The aim is to identify which of 8 crystals of space group Cm that contain selenium has a formation energy of -0.54 eV/atom within 0.02 eV/atom. Candidates are calculated one after another with r2SCAN+rVV10 in the unnamed plane-wave code.

Below, each candidate is listed with its volume per atom from earlier calculations.

| candidate | volume per atom (Å³) |
|---|---|
| W3Te5Se | 25.1 |
| Ge7SnSe8 | 24.2 |
| BiSb3Te2Se4 | 29.5 |
| W2Mo2Te5Se2S | 23.5 |
| Hf4Se3S5 | 23.6 |
| W4TeSe7 | 21.3 |
| ZnBe3Te2SeS | 20.2 |
| PtSn2Se3S3 | 23.2 |

In earlier results for crystals of space group Cm that contain selenium, the formation energy is mostly higher when the volume per atom is larger. The selection of candidates is based on this. The search starts with BiSb3Te2Se4, which gives -0.26 eV/atom. This result is above the target, so a crystal with a smaller volume per atom is taken next: W3Te5Se, whose volume per atom is 25.1 Å³. It gives -0.16 eV/atom. Contrary to expectation, W3Te5Se gives a value further from the target. This indicates that the volume per atom is not all that counts, and further candidates are considered. A smaller volume per atom is sought in the next candidate because the last result lies above the target. This leads to PtSn2Se3S3, with 23.2 Å³, which gives -0.51 eV/atom. The last result exceeds the target. A candidate with a smaller volume per atom is therefore calculated: W4TeSe7 (21.3 Å³), which yields -0.54 eV/atom. The search is complete after four runs: W4TeSe7 gives -0.54 eV/atom, which meets the target of -0.54 eV/atom.